**Finding a crystal with a set ionisation energy among films with (110) faces**

Using revTPSS in VASP, we calculate the ionisation energy of 12 films with (110) faces one by one until a value of 4.61 eV, within 0.05 eV, turns up. Structural relaxation was done beforehand, with r2SCAN.

From earlier calculations, the band gap of each candidate is already known:

```
candidate     crystal structure                     film  band gap (eV)
CdHgS2(110)              Pmn2_1                   14.6 Å           1.03
NaNO2(110)                 Imm2                   12.1 Å           2.73
TiSnS4(110)                Imma                    5.0 Å           1.03
MgTe2(110)                 Pa-3                   12.4 Å           1.12
Ag4WO4(110)              I4/mmm                    9.9 Å           1.06
AlAs(110)                     –  14 Å, As at the surface           0.90
CdGeAs2(110)              I-42d                    8.4 Å           0.68
Li2SiO3(110)             Cmc2_1                   14.0 Å           4.56
HfSnO4(110)              I4_1md                    9.7 Å           2.58
AgInTe2(110)              I-42d                    9.1 Å           1.22
LiSi2N3(110)             Cmc2_1                    9.2 Å           3.76
InSb(110)           zinc blende                    7.0 Å           0.23
```

For films with (110) faces, earlier results show that the ionisation energy is mostly higher where the band gap is larger. We let this guide the search.

The first candidate is LiSi2N3(110), with an ionisation energy of 5.42 eV.

That result is too high, so a crystal with a smaller band gap comes next: HfSnO4(110), whose band gap is 2.58 eV. It gives 7.80 eV.

With HfSnO4(110), the value moved the wrong way despite the guide, which shows that the band gap does not decide everything. We carry on. We are above the target and move to a smaller band gap: InSb(110), at 0.23 eV, yields 4.63 eV.

The result is close enough to 4.61 eV, so we have found the crystal we were after.